Finding the strain along [001] under uniaxial stress that gives CaF2 (fluorite) a target minimum direct gap

At which strain along [001] under uniaxial stress does the minimum direct gap of CaF2 (fluorite) come to 7.59 eV, within 0.01 eV? To answer this, PBE calculations are run in FLEUR at several settings. The crystal structures used here were relaxed beforehand with PBEsol. Runs are available only at the following settings: 0, +1, +2 and +3 %.

The starting point is +3 %, and the result there is 7.45 eV. The first run used the setting at one end of the available range, and its result was too low. Only settings on one side of it remain, so the next run uses +2 %, which gives 7.53 eV. A straight line through the last two runs reaches the target at about +1.3 %. The nearest available setting is +1 %, which gives 7.60 eV. This result is within the tolerance, so the search ends here.